Our target is an elastic constant C44 of 60.29 GPa, with a tolerance of 2.00 GPa. The candidates are 11 crystals that contain magnesium. We compute their elastic constants C44 one by one with LDA in CP2K.

We already know the volume per atom for every candidate from earlier calculations. They are collected in the following table.

| candidate | structure | volume per atom (Å³) |
|---|---|---|
| MgS | rock salt | 17.255 |
| MgPbO2 | P4mm | 16.727 |
| La3Mg | Cu3Au type | 31.901 |
| MgS | wurtzite | 22.426 |
| Mg2HgSeS2 | P3m1 | 24.319 |
| KYMgN2 | P-4m2 | 20.561 |
| Mg2TiSiO6 | R3 | 9.314 |
| Mg3SeS2 | I-4m2 | 23.545 |
| MgSnN2 | R3m | 13.704 |
| MgGeN2 | R3m | 11.686 |
| Mg2ZnCdO4 | P3m1 | 12.653 |

For crystals that contain magnesium, earlier results link the volume per atom to the elastic constant C44. A larger volume per atom mostly comes with a lower elastic constant C44. The search follows this trend.

First we take MgS (wurtzite). Its elastic constant C44 is 18.67 GPa. This is too low. So we choose a crystal with a smaller volume per atom: MgGeN2, with 11.686 Å³. It gives 59.53 GPa. This is within the tolerance. So this crystal is the one we were looking for.